# A crystal with a target maximum zone-centre phonon frequency without LO shift among crystals with the Heusler structure

The aim is to find which of 10 crystals with the Heusler structure has a maximum zone-centre phonon frequency without LO shift of 102 cm⁻¹, within 9 cm⁻¹. The maximum zone-centre phonon frequency without LO shift is calculated for one candidate at a time, with PBEsol in GPAW. The table below lists the volume per atom for each candidate. The values come from earlier calculations.

```
candidate,volume per atom (Å³)
CsNa2Bi,33.59
GaCo2Re,12.34
TiAlRu2,13.70
CrBe2Co,9.34
NbRuMo2,15.31
CuHg2Bi,22.08
AlRu2W,14.00
Co2CuSn,12.56
Fe2CoRh,12.19
RbKAu2,30.90
```

Within crystals with the Heusler structure, earlier results show a trend. Those whose volume per atom is larger mostly have a maximum zone-centre phonon frequency without LO shift that is lower. This trend guides which candidate is taken next. Beginning with AlRu2W, the calculated maximum zone-centre phonon frequency without LO shift is 317 cm⁻¹. Since the result is too high, RbKAu2 is chosen next for its larger volume per atom of 30.90 Å³. It yields 108 cm⁻¹. The target was 102 cm⁻¹, and this result lies within the tolerance. This crystal is therefore the one that was sought.